At which thickness of a film with (11-20) faces does the band gap of Al2CS (R3m) come to 1.45 eV, to within 0.05 eV? Calculations with r2SCAN+D3(BJ) in GPAW 26.7.0 are used to find out. The crystal structures had been relaxed with PBE before these calculations. Calculations are available only at the following settings: 3.5, 6.9, 10.4 and 13.8 Å.

The first run, at 13.8 Å, gives 1.16 eV. Run 1 was made at an extreme setting. Its result falls short of the target, which leaves the settings on one side as the only candidates. 10.4 Å follows and yields 1.24 eV. The last step went in the right direction but not far enough, so the next run is at 6.9 Å. It gives 1.43 eV. The deviation from the target is within the tolerance, which ends the search.